Searching crystals that contain copper for a given density

The candidates are 10 crystals that contain copper. The goal is a density of 5.83 g/cm³, within 0.50 g/cm³. Each candidate is calculated separately with PW91 in SIESTA. The table below gives the known mean atomic mass of each candidate.

| candidate | structure | mean atomic mass (u) |
|---|---|---|
| ZnCuH4S2O10 | P-1 | 19.8 |
| CuAu5 | R32 | 174.7 |
| TiCu | P4/mmm | 55.7 |
| Ga4NiCu4Ir | P4mm | 78.4 |
| AlCuTe2 | I-42d | 86.4 |
| CuIr3 | Cu3Au type | 160.1 |
| Cu3Pd3Sn2 | R-3m | 93.4 |
| NiCu | P4/mmm | 61.1 |
| Cu3Pd | Cu3Au type | 74.3 |
| ScCu2 | I4/mmm | 57.3 |

The choice of candidates is guided by earlier results for crystals that contain copper. In these, the density is mostly higher when the mean atomic mass is higher.

1. The search starts with Cu3Pd. The result is 9.67 g/cm³.
2. Since the value is too high, the next crystal needs a lower mean atomic mass. ZnCuH4S2O10 has a mean atomic mass of 19.8 u. Its calculated value is 3.26 g/cm³.
3. The last two results define a straight line in mean atomic mass. This line meets the target near 41.7 u. TiCu is nearest to that, at 55.7 u, and gives 6.49 g/cm³.

The search ends without a match. The results so far and the search rule place the wanted mean atomic mass between 19.8 u and 55.7 u. None of the untried candidates has a value in that range. The closest result was for TiCu, with 6.49 g/cm³.